Picking from films that contain tellurium the crystal closest to a target band gap

We look among 12 films that contain tellurium for one whose band gap is 1.466 eV, to within 0.100 eV. Each candidate is calculated separately with PBEsol in SIESTA. Here is the mean nearest-neighbour distance of each candidate, known from earlier calculations:

```
candidate        crystal structure                     film  mean nearest-neighbour distance (Å)
In2Te3(11-20)                 R-3m                    4.3 Å                                2.807
MgCdTe2(11-20)                 R3m                    4.6 Å                                2.755
GaCuTe2(11-20)                R-3m                    6.0 Å                                2.677
NiTeSe(11-20)                 P3m1                    9.3 Å                                2.381
HgZnTe2(11-20)                P3m1                    4.5 Å                                2.637
Pb5Te2Se3(100)                C2/m                   12.7 Å                                2.936
MgNiTe4(001)                P2_1/c                   10.0 Å                                2.613
Ni3TeSe2(11-20)                  –  10 Å, Te at the surface                                2.368
CdSnTeSe(11-20)                R3m                    6.4 Å                                2.753
InCuTeS(11-20)                 R3m                    8.4 Å                                2.416
BaTe(110)                rock salt                   12.3 Å                                3.396
PtTeSe(11-20)                 P3m1                    3.9 Å                                2.539
```

In earlier results for films that contain tellurium, mean nearest-neighbour distance and band gap mostly rise together: a larger mean nearest-neighbour distance, a larger band gap. That tells us where to look.

1. Starting with Pb5Te2Se3(100), we get a band gap of 1.009 eV.
2. Since that is too low, we pick a crystal with a larger mean nearest-neighbour distance, namely BaTe(110) at 3.396 Å. It gives 1.472 eV.

So this is the crystal we were looking for.